It is to be determined at which pressure the Fermi velocity of Rb (bcc) is 5.2 ×10⁵ m/s, with a tolerance of 0.1 ×10⁵ m/s. AM05 calculations in Elk are used for this. Before the values were calculated, the structures were relaxed with PBEsol. The runs are limited to 0, 2, 4, 6 and 8 GPa, and no other settings can be calculated.

A first run was made at 0 GPa, giving 7.3 ×10⁵ m/s. The first run used an extreme setting and gave too high a value. The search can therefore proceed in one direction only, and 2 GPa is selected next. The result is 6.3 ×10⁵ m/s. The linear estimate based on the last two runs is about 4.2 GPa. Since 4 GPa is the nearest available setting, it was chosen, giving 5.7 ×10⁵ m/s. According to a straight line through the last two points, the target lies at about 5.7 GPa. A run at the nearest setting, 6 GPa, yielded 5.5 ×10⁵ m/s. A linear estimate from the last two runs places the target near 9.0 GPa. The closest available setting is 8 GPa, where 5.2 ×10⁵ m/s was obtained. This agrees with the target of 5.2 ×10⁵ m/s within the tolerance. The search is therefore completed, after five runs.